### Biaxial strain in the (0001) plane as a control parameter for the strain normal to the plane of W2Te2SeS (P3m1)

The aim was to identify the biaxial strain in the (0001) plane at which W2Te2SeS (P3m1) has a strain normal to the plane of -1.18 %, within 0.10 %. To this end, r2SCAN+D3(BJ) calculations were carried out with VASP 6.6.1. Runs can be performed only at the settings -3, -1.5, +1.5 and +3 %, and no intermediate values are accessible.

A value of 1.31 % resulted from the initial run at -3 %. The value obtained so far was too high. Since a crystal that is stretched in a plane usually gets thinner across it, the search moved to +1.5 %, which gave -0.64 %. From a straight line through the two most recent points, the target is expected at about +2.7 %. The run at +3 %, the nearest available setting, yielded -1.24 %. The target of -1.18 % is thus met within the tolerance, and the search was concluded after three runs.